Matching the minimum direct gap of Sr2TiSnO6 (I4/m) to a target by changing the strain along [100] under uniaxial stress

We search for the strain along [100] under uniaxial stress that brings the minimum direct gap of Sr2TiSnO6 (I4/m) to 3.128 eV ± 0.005 eV. All runs use PBEsol in the unnamed code. The choice of setting is limited to -1.6, -0.8, 0, +0.8 and +1.6 %.

The search begins at 0 %, which gives 3.102 eV. The value is too low, and the direction is not yet known. A run at +0.8 % gives 3.076 eV. A straight line through the last two runs reaches the target at about −0.80 %. The nearest available setting is −0.8 %. It gives 3.127 eV. The result meets the target of 3.128 eV within the tolerance. The search ends after three runs.